Calculations with PBEsol in GPAW are made for one candidate at a time to find which of 11 films with (100) faces has an electron affinity of 4.445 eV to within 0.100 eV. Prior to these calculations, all structures had been relaxed with PBE.

Starting point: band gap per candidate, from earlier calculations.

```
candidate,crystal structure,film,band gap (eV)
Al10Ga5Sb6As9(100),–,"10 Å, Sb at the surface",0.312
Ga2SbP(100),Pmn2_1,4.1 Å,1.610
NaLiC2(100),Imm2,4.1 Å,3.888
ZrTiO4(100),I-4m2,3.9 Å,3.428
Na4ZrCO6(100),C2,14.0 Å,2.958
MnCdS2(100),Pmn2_1,4.1 Å,1.079
NaZnSb(100),–,"9 Å, Zn at the surface",0.199
GaAlN2(100),Pmn2_1,9.5 Å,2.334
ZrO2(100),P4_2/nmc,3.6 Å,3.546
SnSiO4(100),P2_1,9.3 Å,2.461
Si2GeC(100),Pmn2_1,6.9 Å,0.342
```

For films with (100) faces, earlier results link a larger band gap to a mostly smaller electron affinity. The next candidate is chosen on that basis.

Run 1: MnCdS2(100), 4.031 eV. The value falls short of the target. Next is Si2GeC(100), which has a smaller band gap (0.342 eV). Result: 4.470 eV. That matches the target of 4.445 eV, so this crystal is the one sought. The search is complete after two runs.